Among 13 films that contain sodium, one with an ionisation energy of 4.8 eV is sought, within 0.1 eV. The candidates are calculated one by one with PBE in VASP.

Previously calculated values of the band gap are shown below. Each row is one candidate.

```
candidate         crystal structure                     film  band gap (eV)
NaS2(110)                     I-42d                    6.9 Å          1.992
NaGeN(11-20)                 P6_3mc                    9.3 Å          0.945
Na2S(010)                      Pnma                    8.6 Å          1.880
Na2InCuP2(001)                    –   7 Å, Na at the surface          0.158
KNaTe(001)                     Pnma                   18.8 Å          1.810
NaBiSe2(001)                  Fd-3m                    9.1 Å          1.268
NaYbS2(11-20)                  R-3m                    5.9 Å          1.831
NaBiSeS(100)                 Pmn2_1                    4.2 Å          1.374
Na6Ca2HgO6(110)                   –   7 Å, Ca at the surface          0.677
NaAuTe(11-20)              P6_3/mmc                    4.7 Å          0.523
NaS(11-20)                 P6_3/mmc                    6.8 Å          1.285
Cs2RbNaI4(11-20)                  –  11 Å, Na at the surface          3.354
NaBiS2(100)                    Fdd2                    8.1 Å          1.782
```

Among films that contain sodium, a larger band gap usually goes with a higher ionisation energy. The search uses this to pick the next candidate.

Candidate one is Cs2RbNaI4(11-20). Its calculated ionisation energy is 5.4 eV.

This lies above the target. Next is NaS2(110), whose band gap is smaller, at 1.992 eV. Its result is 5.3 eV.

The result is above the target. The next candidate should have a smaller band gap. That is NaBiS2(100), at 1.782 eV, which gives 4.9 eV.

The search is complete after three runs. This crystal meets the target.